Calculations with MEAM in LAMMPS determine which pressure brings the volume per atom of Co2Cu (I4/mcm) to 12.6 Å³, within 0.1 Å³. The settings at which a run can be performed are 0, 3, 6, 9 and 12 GPa, and no intermediate values are available.

The first run, at 12 GPa, gives 11.8 Å³. So far the result is too low. It is known that pressure lowers the volume per atom. The next setting is therefore 9 GPa, and it yields 12.0 Å³.

The last two runs define a straight line that meets the target at about 0.0 GPa. At 0 GPa, the nearest setting available, the result is 12.6 Å³. This is within the tolerance of the target, and the search stops after three runs.